### A search by minimum direct gap among crystals with the wurtzite structure

We search 10 crystals with the wurtzite structure for a minimum direct gap of 4.69 eV, within 0.20 eV. The calculations use HSE03 in VASP. One candidate is done at a time. The atomic positions and cells were relaxed with PBE before this step.

For each candidate the mean atomic mass is available in advance:

| candidate | mean atomic mass (u) |
|---|---|
| GaSb | 95.74 |
| BP | 20.89 |
| BN | 12.41 |
| InN | 64.41 |
| GaAs | 72.32 |
| MgO | 20.15 |
| AlP | 28.98 |
| BeTe | 68.31 |
| AlAs | 50.95 |
| GaN | 41.87 |

In crystals with the wurtzite structure, the minimum direct gap is mostly smaller where the mean atomic mass is higher. Earlier results show this, and we use it to choose. The search begins with InN, whose minimum direct gap is 0.39 eV. Since the result is too low, the next candidate has a lower mean atomic mass. This is BP, with 20.89 u. Its result: 3.42 eV. The value falls short. The choice moves to a lower mean atomic mass: BN, at 12.41 u. It gives 9.60 eV. A straight line through the last two results puts the target at a mean atomic mass of about 19.15 u. Of the candidates left, MgO comes nearest, at 20.15 u. It gives 4.75 eV. The tolerance is met, so this is the crystal we wanted.